We run the unnamed code with r2SCAN+D3(BJ) on ZnO (P4_2/mnm) and change the thickness of a film with (110) faces until the minimum direct gap lands on 1.9 eV, within 0.1 eV. We can only run calculations at 5.9, 9.8, 13.7 and 17.6 Å, so those are the settings we have to work with.

We start at 13.7 Å and get 1.4 eV. That lands below the target. To see which way to go, we run a second time at 17.6 Å and get 1.3 eV. That step goes the wrong way, so we cross over to 9.8 Å, on the other side, and get 1.5 eV. We move in the right direction, just not far enough. Next comes 5.9 Å, and it gives 1.9 eV. Close enough: the result sits within the tolerance, so the search ends here.